The minimum direct gap of TaNbAl2N4O2 (P1) depends on the biaxial strain in the (001) plane. Target: 3.15 eV, tolerance 0.01 eV. Each run is an r2SCAN calculation in VASP. The crystal structures were relaxed beforehand with PBE. The run grid is fixed at -2, -1, 0, +1 and +2 %. Points between these settings cannot be run.

First run, at 0 %: 3.25 eV.

Above target. We try -1 % to learn which way to move. It gives 3.29 eV.

By a straight line through the last two results, the target lies at about +2.5 %. Closest setting: +2 %. It gives 3.16 eV.

The target was 3.15 eV. This result is within the tolerance, so the search stops.